The aim was to identify, among 15 crystals of three elements, a crystal whose maximum zone-centre phonon frequency without LO shift equals 730.9 cm⁻¹ to within 30.0 cm⁻¹. Calculations at the r2SCAN level were run with the unnamed code for one candidate at a time.

The table below gives the previously known mean atomic mass of each candidate.

```
candidate           mean atomic mass (u)
MgHfN2 (P3m1)                         58
HfGeS4 (I4_1/a)                       63
WSnO5 (Pmc2_1)                        55
SrAg2O2 (I4_1/amd)                    67
AlNiAg2 (F-43m)                       75
ZrCo3B2 (P6/mmm)                      48
MgGeO3 (R-3)                          29
AlGaSe5 (I-4)                         70
Ca2SiO4 (I4/mmm)                      25
Al2GaSb3 (P3m1)                       81
Si3GeO8 (C2/m)                        24
Mg6TeSe5 (P3m1)                       56
TiAl2Cu (P3m1)                        41
ScTlS2 (P6_3/mmc)                     78
CaCuSe2 (P4/mmm)                      65
```

The selection is guided by earlier results for crystals of three elements, in which a higher mean atomic mass mostly went with a lower maximum zone-centre phonon frequency without LO shift.

The calculations began with ScTlS2, whose maximum zone-centre phonon frequency without LO shift came out as 367.5 cm⁻¹. The value falls short of the target. Accordingly, ZrCo3B2, whose mean atomic mass is lower at 48 u, was calculated next and yielded 659.4 cm⁻¹. Drawing a straight line through the previous two results pointed to a mean atomic mass of about 41 u. Among those left, TiAl2Cu (41 u) was closest. Its result was 331.9 cm⁻¹. For TiAl2Cu, the deviation from the target increased, in contradiction to the rule of thumb. Factors other than the mean atomic mass must contribute, and further candidates were considered. A result below the target was obtained, so Si3GeO8 was selected, having a lower mean atomic mass of 24 u. The calculation gave 931.0 cm⁻¹. A linear estimate from the last two results indicated a mean atomic mass of about 30 u. The nearest remaining candidate, MgGeO3 (29 u), yielded 713.8 cm⁻¹. This crystal is therefore the one that was sought, and the search is ended.